Mean nearest-neighbour distance among crystals of space group P3m1

We seek, among 10 crystals of space group P3m1, a crystal whose mean nearest-neighbour distance is 2.58 Å to within 0.02 Å. Each candidate is calculated in turn using WC in SIESTA.

For all candidates, the mean atomic mass is available beforehand:

| candidate | mean atomic mass (u) |
|---|---|
| Zn5HgTe3Se3 | 95.60 |
| YScO3 | 36.37 |
| ZnPbSeS | 95.90 |
| Zn5CdO6 | 44.61 |
| Mg2SeS | 39.91 |
| Ga2InAs2P | 72.51 |
| Al2GaAs2N | 47.92 |
| Ga2SbP | 73.05 |
| InCu7Ag2Sn2 | 84.40 |
| AuPdSnSb | 135.97 |

The choice is guided by a trend seen in earlier results for crystals of space group P3m1: a higher mean atomic mass mostly comes with a larger mean nearest-neighbour distance.

The first run concerns Al2GaAs2N and gives 2.21 Å. The result is below target, so a higher mean atomic mass is called for. ZnPbSeS has 95.90 u and comes out at 2.55 Å. This is too low, so a crystal with a higher mean atomic mass is tried next: AuPdSnSb, whose mean atomic mass is 135.97 u. It gives 2.77 Å. After three runs, the interval for mean atomic mass has narrowed to 95.90 u to 135.97 u. This follows from the results and from the rule used to choose each candidate. Since no untried candidate lies in the interval, no further run is made. The closest value found was 2.55 Å, obtained for ZnPbSeS.